Calculations with PBEsol in the unnamed code are used to determine the biaxial strain in the (001) plane at which the mean nearest-neighbour distance of K2TaVO6 (Amm2) equals 1.991 Å, within 0.001 Å. Runs can be performed at -2.25, -1.5, -0.75 and 0 %, and at no other setting.

At 0 %, the first run yields 1.996 Å.

It is known that stretching a crystal usually moves its atoms apart. As the value was too high, the search moved to -0.75 %, and the result was 1.991 Å.

The result agrees with the target of 1.991 Å within the tolerance, so no further runs were made.